Using PBEsol in VASP, I searched for the pressure at which PbF2 (fluorite) has a linear thermal expansion coefficient at 300 K of 9.43 ×10⁻⁶/K, within 0.50 ×10⁻⁶/K. Runs were only possible at 5, 10, 15 and 20 GPa, so the answer is limited to those points.

At 15 GPa, the first calculation comes out at 6.59 ×10⁻⁶/K. The result falls short, but one point can't tell which way to move. At 20 GPa, the second run gives 4.12 ×10⁻⁶/K. A straight line through the last two runs reaches the target at about 9.3 GPa. The nearest available setting is 10 GPa, which gives 9.57 ×10⁻⁶/K. Close enough: the result is within tolerance, and three runs were needed in total.

Below is each run mentioned above, listed in the order it was made.

\begin{tabular}{lr}
\hline
pressure (GPa) & linear thermal expansion at 300 K (×10⁻⁶/K) \\
\hline
15 & 6.59 \\
20 & 4.12 \\
10 & 9.57 \\
\hline
\end{tabular}